**BaSr2Ti3O9 (P-3m1): determination of the share of Ti replaced by Sn required for a specified Poisson's ratio**

At what share of Ti replaced by Sn does BaSr2Ti3O9 (P-3m1) have a Poisson's ratio of 0.2511, within 0.0007? This is determined by calculation, using rigid-ion Morse in LAMMPS. Runs are limited to 0, 33.3, 66.7 and 100 %, and no intermediate settings are available.

We began at 0 %, which gives 0.2657. Because the first setting was at the edge of the range and its value was too high, the remaining settings all lie in one direction. 66.7 % follows and returns 0.2596. The change was in the right direction but insufficient, so we went on to 100 %, which gives 0.2514. The value falls within tolerance, which concludes the search after three runs.

The table below lists each run in turn, from first to last.

| share replaced (%) | Poisson's ratio |
|---|---|
| 0 | 0.2657 |
| 66.7 | 0.2596 |
| 100 | 0.2514 |